Searching crystals that contain lanthanum for a crystal with a target density of states near the Fermi level

This search looks through 8 crystals that contain lanthanum for a density of states near the Fermi level of 1.5 states/eV per atom, within 0.1 states/eV per atom. I ran PBEsol calculations in VASP for one candidate after another. Earlier calculations provide the volume per atom for all candidates. I list them here.

\begin{tabular}{lrr}
\hline
candidate & structure & volume per atom (Å³) \\
\hline
LaPtSb & P-6m2 & 24.7 \\
LaNiBN & P4/nmm & 12.6 \\
La2VFeO6 & P4/mmm & 11.2 \\
La3Au & P6\_3/mmc & 28.2 \\
La2Tl & P6\_3/mmc & 31.0 \\
La2Cu2I & P-6m2 & 26.1 \\
LaFePS & P4/nmm & 17.7 \\
La2P & I4/mmm & 26.0 \\
\hline
\end{tabular}

To choose among the candidates, I rely on earlier results for crystals that contain lanthanum, which show that those with a larger volume per atom mostly have a higher density of states near the Fermi level.

Starting candidate: La3Au, result 1.2 states/eV per atom. The result is below the target. Next came La2Tl, with a larger volume per atom of 31.0 Å³, which gave 1.5 states/eV per atom. That matches the target of 1.5 states/eV per atom within the tolerance, so this is the crystal I was after.